Out of 9 crystals of space group Aem2, we want one whose mean nearest-neighbour distance comes to 2.5776 Å, with a tolerance of 0.0300 Å. The mean nearest-neighbour distance is computed with MACE-MPA-0 in MACE 0.3.16, one candidate after another. Each candidate comes with a known mean atomic mass, listed below.

```
candidate   mean atomic mass (u)
CuInS2                     60.62
CuAg2AsS4                  60.31
La2TeSO2                   78.25
Sc2GaBN4                   28.31
ZnCu2SiTe4                 91.37
ZnIn2Se4                   87.27
ScAlGaBN4                  26.06
CsErSe3S                   94.86
Al2GaBN4                   23.82
```

For crystals of space group Aem2, earlier results suggest that the mean atomic mass and the mean nearest-neighbour distance rise together: a higher mean atomic mass mostly means a larger mean nearest-neighbour distance. The choice of candidate follows this rule. For CsErSe3S, the first crystal we try, the result is 2.6663 Å. The value is above the target, so we go to a lower mean atomic mass. ZnCu2SiTe4, with 91.37 u, gives 2.5761 Å. This is the crystal we were looking for, so the search stops here.